The aim of this numerical experiment is to find, among 13 crystals that contain aluminium, one whose band gap is 1.3 eV within 0.1 eV. The band gap is calculated with PBEsol in VASP 6.6.1, one candidate at a time.

The following table lists the mean nearest-neighbour distance of each candidate, as known from earlier calculations.

```
candidate,structure,mean nearest-neighbour distance (Å)
Al5GaP2N4,P31m,1.972
Al2Ga2SbAs3,P-4m2,2.493
AlAgO2,I-42d,1.915
ScAlAs2,P4/mmm,2.661
Al4SbAsP2,R3m,2.421
LuY3Al2O9,P31m,2.011
Sc2AlBiO6,Cm,2.019
NbAlCoIr,P4mm,2.540
YAl2Ga3N6,P3m1,1.948
AlIn5As6,P-4m2,2.596
AlGa2AsP2,C222_1,2.376
AlRh2W,P4/mmm,2.604
ZnAl2O4,I4/mmm,1.775
```

In earlier results for crystals that contain aluminium, those with a larger mean nearest-neighbour distance have mostly shown a smaller band gap, and the selection of candidates relies on this.

1. The first candidate is ScAlAs2, for which the band gap comes out as 0.0 eV.
2. This is too low, so the next candidate should have a smaller mean nearest-neighbour distance. We choose AlGa2AsP2, whose mean nearest-neighbour distance is 2.376 Å, and obtain 1.3 eV.

This crystal thus meets the target within the tolerance, which concludes the search after two runs.